Zinc vacancies screened for a target defect formation energy

This memo describes a search among 16 zinc vacancies for a crystal whose defect formation energy is 1.9 eV, within 0.2 eV. Each candidate is calculated in turn with PBEsol in Quantum ESPRESSO 7.5.

The table below lists the outward shift of the neighbours of every candidate, taken from earlier calculations.

```
candidate	crystal structure	defect	mean outward shift of neighbours (Å)
ZnHgSe2	P3m1	Zn vacancy (site 3 of 3), cell of 35 atoms	-0.055
NaZnAs	P4/nmm	Zn vacancy, +2.25% biaxial strain in the (001) plane, cell of 23 atoms	0.002
ZnCdSn2O6	R3	Zn vacancy, cell of 39 atoms	0.113
Zn2BeS3	P3m1	Zn vacancy (site 1 of 2), cell of 23 atoms	-0.120
ZnO	rock salt	Zn vacancy, cell of 31 atoms	0.148
MgZn3O4	Pm	Zn vacancy (site 2 of 3), cell of 31 atoms	0.194
ZnGeN2	R-3m	Zn vacancy, cell of 27 atoms	0.086
Ti3Zn3N	Fd-3m	Zn vacancy (6-fold site), cell of 27 atoms	-0.137
Zn2SeS	P3m1	Zn vacancy (site 1 of 6), cell of 35 atoms	-0.203
Li4Zn4As3P	P-43m	Zn vacancy, cell of 23 atoms	0.019
ZnSnN2	R3m	Zn vacancy, cell of 27 atoms	0.177
ScZnInO4	R3m	Zn vacancy, cell of 27 atoms	0.236
Zn3BeO4	I-42m	Zn vacancy (site 1 of 2), cell of 31 atoms	0.216
ZnS	R3m	Zn vacancy (site 5 of 5), cell of 39 atoms	-0.070
MgZnO2	P3m1	Zn vacancy (site 1 of 3), cell of 35 atoms	0.270
ZnCdO2	P3m1	Zn vacancy (site 1 of 2), cell of 31 atoms	0.190
```

Since earlier results for zinc vacancies mostly pair a larger outward shift of the neighbours with a higher defect formation energy, the outward shift of the neighbours of each candidate serves as a guide to its defect formation energy. The search begins with the Zn vacancy in ZnCdSn2O6. Its defect formation energy is 6.2 eV. The result is above the target. We therefore move to a crystal with a smaller outward shift of the neighbours, namely the Zn vacancy in Ti3Zn3N (-0.137 Å), which gives 1.7 eV. The Zn vacancy in Ti3Zn3N meets the target with 1.7 eV, after two runs.